Problem: which of 10 crystals of space group I4/mmm has a longitudinal speed of sound of 2.987 km/s within 0.200 km/s? The longitudinal speed of sound is calculated one candidate at a time with PBEsol in the unnamed plane-wave code.

For every candidate the mean atomic mass is available in advance:

```
candidate	mean atomic mass (u)
Sn	119
LaC2	54
Fe2PdPt5	149
V3Cu2	56
HfH2	60
Zr4CN3	52
KAgO	54
YAg2B2C	56
Ti3C2N	30
AlPd8	98
```

In earlier results for crystals of space group I4/mmm, the longitudinal speed of sound mostly falls as the mean atomic mass rises: a higher mean atomic mass goes with a lower longitudinal speed of sound. The candidates are chosen accordingly. The first candidate is YAg2B2C, with a longitudinal speed of sound of 5.614 km/s. The value is above the target, which calls for a higher mean atomic mass. AlPd8, at 98 u, gives 4.946 km/s. The result exceeds the target. The next candidate has a higher mean atomic mass: Sn (119 u), giving 3.107 km/s. This crystal is the one sought, and the search ends after three runs.